Finding a crystal with the required formation energy among crystals of three elements

We seek, among 8 crystals of three elements, one with a formation energy of −2.4389 eV/atom (tolerance 0.0900 eV/atom). Candidates are calculated one by one with PBEsol in CP2K.

Earlier calculations give the mean nearest-neighbour distance of each candidate, listed below.

```
candidate,structure,mean nearest-neighbour distance (Å)
TlAuSe2,I-4m2,2.703
Li3Ag5O4,C2/m,1.918
CoReGe2,P2_1,2.406
LuPd2Sn,Heusler,2.888
NaNbO2,P6_3/mmc,2.208
TaNbN2,P-6,2.091
Ca2GeO4,P-3m1,1.894
GaIn2P3,P3m1,2.458
```

For crystals of three elements, earlier results show the formation energy is mostly higher where the mean nearest-neighbour distance is larger. That points the way.

First, TaNbN2: −1.4454 eV/atom. Since the value exceeds the target, we choose a smaller mean nearest-neighbour distance: Ca2GeO4 (1.894 Å), which gives −2.4158 eV/atom. That is close enough to the target, so this crystal is the answer.